# Data for crystals that contain platinum: locating a given maximum zone-centre phonon frequency without LO shift

Calculations with PET-OMat-S in UPET 0.3.1 are used to find, among 10 crystals that contain platinum, one whose maximum zone-centre phonon frequency without LO shift is 322 cm⁻¹ within 7 cm⁻¹. Candidates are taken one at a time. Values of the mean nearest-neighbour distance for all candidates, obtained in earlier calculations, are collected in the table below.

| candidate | structure | mean nearest-neighbour distance (Å) |
|---|---|---|
| FeCo6Pt | Cmcm | 2.506 |
| Pt3Rh | Cu3Au type | 2.781 |
| Co2Pt2SiGe | P-6m2 | 2.471 |
| AlCu2Pt | R3m | 2.523 |
| Al5Co2Pt3 | Cmmm | 2.533 |
| ThPtSn | half-Heusler | 2.951 |
| ZrPt7Si5Ge3 | Pm | 2.497 |
| Al4NiPtIr2 | Pm | 2.520 |
| TiAl2Pt | Heusler | 2.702 |
| MnFeNi9Pt | P4mm | 2.503 |

For crystals that contain platinum, previous results indicate that the mean nearest-neighbour distance and the maximum zone-centre phonon frequency without LO shift tend to move in opposite directions, a larger mean nearest-neighbour distance mostly accompanying a lower maximum zone-centre phonon frequency without LO shift. The next candidate is chosen with this in mind.

1. First, FeCo6Pt is calculated, giving a maximum zone-centre phonon frequency without LO shift of 260 cm⁻¹.
2. The value is too low. A crystal with a smaller mean nearest-neighbour distance is taken next, Co2Pt2SiGe (2.471 Å), and gives 323 cm⁻¹.

Being within the tolerance, this crystal satisfies the search, and no further candidates are examined.